The aim here is to find the biaxial strain in the (0001) plane for which SiC (P6_3mc) has an electronic permittivity of 7.183, within 0.010, using PBE calculations in VASP. Runs are limited to -2.4, -1.2, 0, +1.2 and +2.4 %, and no intermediate settings are available.

At 0 %, the starting point, the result is 7.125. As the result is too low and the direction of change is not yet known, a second calculation follows at +1.2 %. It yields 7.183. The result is within the tolerance of the target value, so no further runs are needed.